Finding the right share of Nb replaced by W for a chosen lattice parameter a in NbO2 (I4_1/amd)

Calculations with LDA, run in VASP, are used here to find the share of Nb replaced by W that brings the lattice parameter a of NbO2 (I4_1/amd) to 5.610 Å within 0.003 Å. The calculations can only be run at a fixed set of settings: 0, 25, 50, 75 and 100 %.

Starting at 100 %, the calculation gives 5.573 Å. With the first run at a limit of the range and its value too low, the remaining candidates all lie on one side. Trying 50 % next gives 5.595 Å. The last two points, joined by a straight line, suggest about 16 %. Taking the nearest setting, 25 %, the result is 5.612 Å. This lands close enough to the target of 5.610 Å, and the search stops there.